Among 10 films with (11-20) faces that contain arsenic, we seek one whose ionisation energy is 4.87 eV, to within 0.05 eV. Runs in the unnamed code with r2SCAN give the ionisation energy candidate by candidate.

Earlier calculations give the mean nearest-neighbour distance of each candidate:

```
candidate             crystal structure                     film  mean nearest-neighbour distance (Å)
CoAs2O6(11-20)                    P-31m                    9.6 Å                               1.8090
CsCd4As3(11-20)                    R-3m                    9.0 Å                               2.7809
Ga4BSb2As3(11-20)                   R3m                    8.0 Å                               2.3858
Zn7Al7As2P5S7(11-20)                  –  13 Å, As at the surface                               2.3042
AlInBiAs(11-20)                     R3m                    6.7 Å                               2.5667
AlGaAsN(11-20)                     P3m1                    5.4 Å                               1.9941
Al4SbAsP2(11-20)                    R3m                    8.1 Å                               2.3891
Al3SbAs2(11-20)                    P3m1                    6.2 Å                               2.4760
Al3InBAs5(11-20)                    R3m                    5.9 Å                               2.3176
Ga2In3As5(11-20)                    R3m                    4.2 Å                               2.4768
```

Earlier results for films with (11-20) faces that contain arsenic show a trend: as the mean nearest-neighbour distance grows, the ionisation energy mostly falls. This trend steers the choice of the next candidate. The candidate CoAs2O6(11-20) goes first and gives 6.74 eV. Since the value is too high, we choose AlInBiAs(11-20), whose mean nearest-neighbour distance is larger at 2.5667 Å. Its result is 4.86 eV. This crystal meets the target of 4.87 eV. The search ends after two runs.